The target is a shear modulus of 28.43 GPa for AlIn4As3P2 (Cm), with a tolerance of 0.60 GPa. We vary the share of In replaced by Ga and compute each setting with PET-OMAD-S in UPET. The setup permits runs at 0, 25, 50, 75 and 100 %. No intermediate or further settings enter the calculation.

The first run, at 100 %, gives 39.56 GPa. The first run uses the outermost setting and returns a value that is too high, so every remaining candidate lies on one side of it. The next run uses 75 % and gives 35.68 GPa. Drawing a straight line through the last two results, we expect the target at about 28 %. The run at 25 %, the nearest setting, yields 30.52 GPa. A straight line through the two latest runs points to about 5 %. The closest available setting, 0 %, returns 28.44 GPa. This lies within the tolerance, and the search ends after four runs.